At what strain along [0001] under uniaxial stress does the Fermi velocity of Sc (hcp) come to 2.759 ×10⁵ m/s, within 0.020 ×10⁵ m/s? This is settled by calculations with PBEsol in the unnamed plane-wave code. Runs could be performed at -4.5, -3, -1.5 and 0 % and at no other settings.

Starting at 0 %, the result is 2.446 ×10⁵ m/s.
The first run, at the extreme end of the available settings, gives a value below the target, so only the settings on one side remain. The next is -1.5 %, which gives 2.552 ×10⁵ m/s.
By a linear estimate from the last two runs, the target lies at about -4.4 %. The nearest setting, -4.5 %, yields 2.766 ×10⁵ m/s.
With this value inside the tolerance, no further runs are needed.